Using PET-MAD-S 1.6 calculations in UPET 0.3.1, one crystal at a time, we look among 12 crystals of three elements for a maximum zone-centre phonon frequency without LO shift of 283.3 cm⁻¹, within 20.0 cm⁻¹. Earlier calculations give the bulk modulus of each candidate, as listed in the table below.

```
candidate  structure  bulk modulus (GPa)
In3Sb2P        I-4m2                  49
PtRhMo6       P4/mmm                 228
Zn5Cd2S7         R3m                  69
TlPbI3          Pnma                  16
Si3Ge5Sn2      I-4m2                  65
TaMoN2          Pnnm                 278
La3Pt3Sb4      I-43d                  69
Ta3V2C5         Immm                 247
Al4As3P           Cm                  70
Al7As5P2         R3m                  71
V2PC          P4/mmm                 220
GaAlSb2        P-4m2                  50
```

Earlier results for crystals of three elements show that those with a higher bulk modulus mostly have a higher maximum zone-centre phonon frequency without LO shift, and we use this to guide the choice among the candidates.

For V2PC, our first candidate, the result is 503.5 cm⁻¹. Since the result is too high, we choose Al7As5P2, whose bulk modulus of 71 GPa is lower. The calculation gives 448.1 cm⁻¹. This is too high, so we turn to a crystal with a lower bulk modulus: TlPbI3, whose bulk modulus is 16 GPa. It gives 119.0 cm⁻¹. The straight line through the two latest results meets the target at a bulk modulus of about 43 GPa. Among the remaining crystals In3Sb2P, with 49 GPa, is closest, and its result is 274.6 cm⁻¹. This is the crystal we were looking for, and it took four runs to find it.